**Search over strain along [100] under uniaxial stress for the mean nearest-neighbour distance of Hf3N2O3 (Cmcm)**

For Hf3N2O3 (Cmcm), the strain along [100] under uniaxial stress is sought at which the mean nearest-neighbour distance equals 2.083 Å to within 0.001 Å. The runs are done with PET-MAD-S 1.6 in UPET. The available settings are limited to -2.25, -1.5, -0.75 and 0 %.

Starting at 0 % gives a value of 2.089 Å.

It is known that stretching a crystal usually moves its atoms apart. The value so far being too high, -0.75 % was chosen next and gave 2.086 Å.

A straight line through the last two runs reaches the target at about -1.50 %. The nearest available setting, -1.5 %, gives 2.083 Å.

The target of 2.083 Å is met within the tolerance, and the search is complete.

The runs described above are collected below in chronological order.

```
strain (%)	mean nearest-neighbour distance (Å)
0	2.089
-0.75	2.086
-1.5	2.083
```